### Crystals that contain gallium screened by formation energy

rev-vdW-DF2 calculations in CP2K 2026.2, done one candidate at a time, are used to find which of 11 crystals that contain gallium has a formation energy within 0.040 eV/atom of -0.369 eV/atom.

The mean atomic mass of each candidate is already known and is listed below.

| candidate | structure | mean atomic mass (u) |
|---|---|---|
| ScAl4GaN6 | Cm | 26 |
| Nb3Al2GaN8 | Pm | 37 |
| GaB3Sb4 | Amm2 | 74 |
| Nb3AlGa2N8 | Pm | 40 |
| GaGe2SbS5 | P3m1 | 55 |
| YAlGaN3 | P2_1 | 38 |
| ZnGaInTe4 | I-4 | 109 |
| SrAlGaS4 | P4/nbm | 45 |
| TiNbGa2 | Pmmm | 70 |
| GaPt2 | P-62m | 153 |
| YAl2Ga2InN6 | P1 | 40 |

For crystals that contain gallium, earlier results suggest that the formation energy is mostly higher where the mean atomic mass is higher. We use this as a guide.

The search begins with GaB3Sb4, for which the formation energy is 0.430 eV/atom. The result lies above the target, so we pick ScAl4GaN6, whose mean atomic mass of 26 u is lower. Its result is -1.482 eV/atom. We next take GaGe2SbS5, whose mean atomic mass of 55 u is closest to the linear estimate of 54 u from the last two results. It gives -0.455 eV/atom. The value is too low. TiNbGa2, whose mean atomic mass is higher at 70 u, comes next and gives -0.382 eV/atom. This crystal therefore meets the target of -0.369 eV/atom, and the search is complete.